Which pressure gives Au5Sn (R32) a change in volume per atom of -5.615 %, within 0.300 %? Runs with PBEsol in the unnamed plane-wave code are carried out until this is settled. Runs are available at 5, 10, 15 and 20 GPa and at no other settings.

Starting at 15 GPa, the value comes out as -7.793 %. The value is below the target, and one run alone does not indicate the direction of change. A second run at 10 GPa gives -5.649 %. With this value the target of -5.615 % is met within the tolerance, and the search is finished.